Task: find the biaxial strain in the (001) plane at which the volume per atom of LaCd2Ru2B (P4/mmm) reaches 18.5 Å³, within 0.1 Å³. Calculations with PET-MAD-S 1.6 in UPET. Runs are available only at 0, +1.5, +3 and +4.5 %.

First run at 0 % gives 18.2 Å³. Because stretching a crystal usually gives it more volume, a value that is too low calls for a step toward +1.5 %. Run at +1.5 %: 18.5 Å³. The result is close enough to 18.5 Å³. Search ends.